# Finding the pressure that gives HfWO5 (I4mm) the volume per atom we want

We now use CP2K and PBEsol to find out at what pressure the volume per atom of HfWO5 (I4mm) comes to 18.489 Å³, allowing a tolerance of 0.070 Å³. We are limited to a fixed set of settings here, namely 0, 3, 6 and 9 GPa, so no other values can be chosen.

The first run, at 0 GPa, gives 18.916 Å³.

With the value currently too high, we can use the fact that pressure lowers the volume per atom. This points us to 6 GPa, which gives 18.072 Å³.

Fitting a straight line to the last two runs puts the target at about 3.0 GPa. Running at the nearest available setting, 3 GPa, we obtain 18.492 Å³.

This lies within the tolerance, so the search is finished after three runs.